This search looks for the pressure at which AlRuSb2O6 (C2/m) has a lattice parameter a of 5.7913 Å, within 0.0100 Å. Each run uses PBEsol in VASP. Runs are available only at 0, 3, 6 and 12 GPa.

The search starts at 6 GPa. The result is 5.6876 Å.

So far the result is too low. Because pressure usually shortens the lattice parameters, the search moved to 0 GPa. That run gave 5.7946 Å.

This is within the tolerance of the target, so the search stops.

The runs, interpolated, reach exactly 5.7913 Å at about 0.19 GPa.